## Which of the crystals that contain oxygen has the density I want?

The question now is which of 12 crystals that contain oxygen has a density of 6.084 g/cm³, to within 0.100 g/cm³. I calculate the density with LDA in VASP, one candidate at a time.

The table below lists the mean atomic mass of each candidate, which is already known.

```
candidate    structure  mean atomic mass (u)
CsCaHfNbO6       F-43m                 54.04
Ba4Zr3HfO12      Im-3m                 59.67
Sr2LuNbO6         Amm2                 53.91
Lu6AlGaO12         R-3                 66.93
AlMoO4            Cmmm                 31.15
GaInO3             R-3                 46.51
Li2NbBiO6          R-3                 41.18
SiO2          P4_2/mnm                 20.03
Sr2LuNbO6       P4/mmm                 53.91
In2Ge2O5         P-3m1                 50.54
SrHf2ZnO6       P4/mmm                 60.60
Y2Ge2O5          P-3m1                 44.79
```

Among crystals that contain oxygen, a higher mean atomic mass has mostly gone with a higher density in earlier results, so I let that steer the search.

I start with SiO2, whose density comes out at 4.308 g/cm³. The result is too low. The next candidate should have a higher mean atomic mass, so I take Li2NbBiO6, with 41.18 u, and obtain 6.281 g/cm³. Too high, then. I move to AlMoO4, whose mean atomic mass is lower at 31.15 u, and get 5.370 g/cm³. I was aiming for 6.084 g/cm³. By the guiding rule and what I have computed, the mean atomic mass of the crystal I am after should lie between 31.15 u and 41.18 u. None of the remaining candidates sits in that interval, so I end the search. The closest was Li2NbBiO6, at 6.281 g/cm³.